At which biaxial strain in the (001) plane does the volume per atom of Ni3PtSi4 (Pm) come to 12.61 Å³, within 0.01 Å³? I answered this with PBEsol calculations in VASP 6.6.1. Runs can be done at -0.75, 0, +0.75 and +1.5 % and at no other setting.

I began with a run at +0.75 % and got 12.71 Å³. The current value is too high. Stretching a crystal usually gives it more volume, so I chose -0.75 % as the next setting. It gave 12.52 Å³.

The last two runs put the target at about -0.04 % on a straight line. At 0 %, the nearest available setting, I got 12.61 Å³. Since this lies within the tolerance, no further runs were needed. The search took three runs in total.